### Exercise: setting the lattice parameter a of KBr (rock salt) by changing the pressure

We want to know at which pressure the lattice parameter a of KBr (rock salt) comes to 6.499 Å, allowing 0.020 Å either way. PBEsol calculations in SIESTA 5.4.2 will tell us. In this exercise, calculations are limited to 0, 1.5, 3 and 6 GPa.

We start at 6 GPa and get 6.081 Å. At this point the result is too low, and pressure usually shortens the lattice parameters. The search therefore continues with 1.5 GPa, which yields 6.359 Å.

Drawing a straight line through the last two results, we expect the target at about -0.8 GPa. We run at the closest available setting, 0 GPa, and get 6.511 Å. The result is within the tolerance, and the search is finished after three runs.

The table below lists all the runs described above, in the order in which they were made.

```
pressure (GPa)	a (Å)
6	6.081
1.5	6.359
0	6.511
```